Which of 11 films with (001) faces that contain silver has a work function of 4.282 eV, within 0.040 eV? The work function is calculated with r2SCAN in the unnamed plane-wave code, one candidate at a time.

The following values of mean nearest-neighbour distance come from earlier calculations on the candidates.

```
candidate        crystal structure                     film  mean nearest-neighbour distance (Å)
Cu2Ag2PdSn(001)                  –  13 Å, Pd at the surface                                2.681
Al3Ag(001)                    P2/c                   12.1 Å                                2.801
Al5Ag(001)                    P2/m                   13.9 Å                                2.816
Ag2Au(001)                       –  12 Å, Au at the surface                                2.829
Zr2Ag(001)                  I4/mmm                    6.0 Å                                2.967
ZrTiAg(001)                      –  12 Å, Ti at the surface                                2.898
CuAgSn(001)                 I4/mmm                   12.8 Å                                2.701
Cu2Ag2SnSb(001)                  –  13 Å, Sb at the surface                                2.708
Al3Cu2Ag(001)                    –  13 Å, Ag at the surface                                2.554
Cu2AgSn(001)                  Cmcm                   11.0 Å                                2.685
ZrHfAg(001)                      –  12 Å, Hf at the surface                                2.976
```

Within films with (001) faces that contain silver, earlier data link a larger mean nearest-neighbour distance with a smaller work function in most cases. This guides the choice, and the rule is not applied beyond films with (001) faces that contain silver.

The first candidate is Ag2Au(001), with a work function of 5.008 eV. Above target, so a larger mean nearest-neighbour distance is needed. ZrHfAg(001), at 2.976 Å, gives 3.849 eV. A straight line through the last two results puts the target at a mean nearest-neighbour distance of about 2.921 Å. ZrTiAg(001) comes nearest among those left (2.898 Å) and gives 4.042 eV. The search did not find the wanted crystal. Its mean nearest-neighbour distance should fall between 2.829 Å and 2.898 Å, going by the rule followed and the results from three runs. No candidate left untried lies in that interval. The closest result was for ZrTiAg(001), with 4.042 eV.